## A wanted band gap for C (diamond), reached by changing the pressure

At which pressure does the band gap of C (diamond) come to 4.197 eV? The tolerance is 0.004 eV. Runs are done with PBE in ABINIT. The available settings are 0, 4, 8, 12 and 16 GPa. No others can be run.

The search starts at 0 GPa, which gives 4.177 eV. An extreme setting was used for the first run. The value it gave was too low. The search can only move one way from there. 8 GPa came next. It gave 4.219 eV. By a straight line through the last two results, the target lies near 3.8 GPa. 4 GPa is the closest setting available. It yields 4.198 eV. This lies within the tolerance. The search ends.